Our goal was a lattice parameter c of 4.9918 Å, within 0.0060 Å, for MnNiSi (P6_3/mmc). The question was which pressure gave this, and we found out by calculation with PBEsol in the unnamed plane-wave code. We restricted ourselves to 0, 1.5, 3 and 6 GPa, because no calculations could be carried out at any other setting.

Our first run was at 0 GPa. It gave 5.0442 Å. We were too high at this stage. Since pressure usually shortens the lattice parameters, we moved to 3 GPa, on the side that should correct this. That run gave 5.0106 Å. From the last two points, a straight line gave about 4.7 GPa for the target. The nearest available setting was 6 GPa. It gave 4.9785 Å. The search ended without a setting that worked. The target of 4.9918 Å lay between the results for 3 GPa and 6 GPa, which were neighbours among the available settings, but neither result was within the tolerance. The closer one was 6 GPa, with 4.9785 Å. A straight line between the two results reached the target at about 4.8 GPa.